For BaSn2PbO6 (Amm2), we look for the biaxial strain in the (001) plane that gives a minimum direct gap of 2.330 eV, to within 0.050 eV. Each run is an HSE06@PBE calculation in GPAW 26.7.0. The atomic positions and cell shapes come from an earlier relaxation with PBE. The choice is restricted to 0, +1, +2 and +3 %, since these are the only settings at which a run can be made.

The search opens with a run at +2 %, which gives 2.433 eV. Too high, then. One point says nothing about direction, so we add a run at +3 % and obtain 2.174 eV. Here the search cannot succeed. The target of 2.330 eV falls between the results for the adjacent settings +2 % and +3 %, and neither is within the tolerance. The nearer result belongs to +2 % and is 2.433 eV. A straight-line estimate puts the target at about +2.4 %.